Calculations with PET-MAD-S 1.6 in UPET are used to find a suitable biaxial strain in the (001) plane for ZrTiO4 (Cmmm). The target is a density of 4.60 g/cm³. The tolerance is 0.01 g/cm³. Only the settings 0, +1.2, +2.4 and +3.6 % are available for runs.

The search starts at 0 %. The result is 4.84 g/cm³. The current value is too high. It is known that stretching a crystal usually lowers its density. The search therefore moves to +2.4 %, which gives 4.68 g/cm³. A straight line through the last two runs reaches the target at about +3.6 %. The nearest available setting is +3.6 %. The run at +3.6 % gives 4.60 g/cm³. The target of 4.60 g/cm³ is reached within the tolerance. The search stops after three runs.